# Tuning the volume per atom of YSc2GaN4 (P4/mmm) by biaxial strain in the (001) plane

We seek the biaxial strain in the (001) plane that brings the volume per atom of YSc2GaN4 (P4/mmm) to 11.828 Å³, within 0.030 Å³, using PET-MAD-S 1.6 calculations in UPET. Given: calculations can be carried out at -1.5, -0.75, 0, +0.75 and +1.5 % and at no intermediate or further setting.

At 0 %, the first run gives 11.939 Å³. The value so far is too high. Since stretching a crystal usually gives it more volume, the next setting is -0.75 %, on the side this indicates. It gives 11.812 Å³. 11.812 Å³ at -0.75 % is within the tolerance. Search finished after two runs. Interpolating between the runs gives about -0.656 % for exactly 11.828 Å³.